This search asks which share of Ga replaced by Al gives ScGa3O6 (Cm) a formation energy of -2.84 eV/atom, to within 0.04 eV/atom. Each step is a PBEsol calculation in CP2K. Only the settings 0, 33.3, 66.7 and 100 % are available for calculation.

We start at 0 % and obtain -2.27 eV/atom. No setting lies past the first one, and that first run gives a value that is too high. The search therefore turns to the remaining side and tries 66.7 %, which produces -2.82 eV/atom. This one is within the tolerance, and the search finishes.